## Finding the right biaxial strain in the (001) plane for a target mean nearest-neighbour distance in SiGeO4 (Cmmm)

At which biaxial strain in the (001) plane does the mean nearest-neighbour distance of SiGeO4 (Cmmm) come to 1.8160 Å, within 0.0010 Å? I tried to answer this with r2SCAN calculations in VASP. The settings available to me were limited to -0.8, 0, +0.8 and +1.6 %.

I began with 0 %, which gives 1.8041 Å. So far the value was too low. It is well established that stretching a crystal usually moves its atoms apart, so the next setting to try was +1.6 %, and it gave 1.8154 Å. Since this is within the tolerance, there was no need for another run.